Calculations with GLLB-SC in GPAW are used to identify which of 12 crystals that contain oxygen has a minimum direct gap of 7.472 eV, to within 0.300 eV. They are done one candidate at a time. Before the present calculations, all structures were relaxed with PBE+D3(BJ). The following table gives the known mean atomic mass of every candidate.

| candidate | mean atomic mass (u) |
|---|---|
| VAsO5 (P-1) | 29 |
| PbO (Pbcm) | 112 |
| SnPbO2 (P4mm) | 89 |
| NaHO (P2_1/m) | 13 |
| HfSnO4 (P-3m1) | 60 |
| WO2 (P6_3/mmc) | 72 |
| SnO (Cmc2_1) | 67 |
| MgTiO3 (P4mm) | 24 |
| AlClO (Pmmn) | 26 |
| RbHO (P2_1/m) | 34 |
| LiHO (P4/nmm) | 8 |
| Ti2CO2 (I-4m2) | 28 |

Since earlier results for crystals that contain oxygen show that a higher mean atomic mass mostly comes with a smaller minimum direct gap, the candidates are chosen with this in mind.

The first candidate is MgTiO3, and its minimum direct gap comes out as 5.448 eV. This is too low, so a crystal with a lower mean atomic mass is chosen next: LiHO, with a mean atomic mass of 8 u. It gives 8.306 eV. From the last two results, a linear estimate places the target near a mean atomic mass of 13 u. NaHO, with 13 u, is the nearest candidate left and gives 7.403 eV. This crystal is therefore the one that was sought, and the search ends here.